The task: find the biaxial strain in the (0001) plane that gives GaCuO2 (P6_3/mmc) a band gap of 2.235 eV, within 0.009 eV. We use HSE06+D3(BJ) in VASP. A relaxation with PBE precedes these calculations and supplies the structures. Only the settings -0.8, 0, +0.8 and +1.6 % are available for a run, and the search stays within them.

At 0 %, the first calculation yields 2.217 eV.

We need a second point, because the value is too low and one run does not show the way. At -0.8 % we get 2.264 eV.

No available setting meets the target of 2.235 eV. The neighbouring settings -0.8 % and 0 % bracket it, yet both miss the tolerance. Of the two, 0 % comes closest at 2.217 eV, and a linear interpolation places the target near -0.31 %.